Problem: which of the 11 crystals of space group I-4 has a band gap of 3.941 eV, to within 0.100 eV? The band gap is calculated with r2SCAN in the unnamed code, one candidate at a time. The following table lists the volume per atom for each candidate, taken from earlier calculations.

```
candidate   volume per atom (Å³)
Li2GaInS4                   21.4
WMoPb2O8                    15.0
In5AsP4                     26.3
GaInCu2Te4                  28.8
AlAgSiTe4                   31.1
CaCdSn2P4                   27.3
In2AgAuS4                   24.4
Sr2SiGeN4                   13.7
GaInCdTe4                   34.3
ZnCu2SiS4                   17.9
Li2BeSnS4                   19.7
```

In earlier results for crystals of space group I-4, the volume per atom and band gap mostly move in opposite directions, a larger volume per atom going with a smaller band gap. This shapes the choice. The first candidate is In5AsP4. Its band gap comes out at 0.835 eV. Since the value falls short of the target, we choose a smaller volume per atom: Sr2SiGeN4 (13.7 Å³), which gives 4.005 eV. We have found the crystal matching 3.941 eV, after two runs.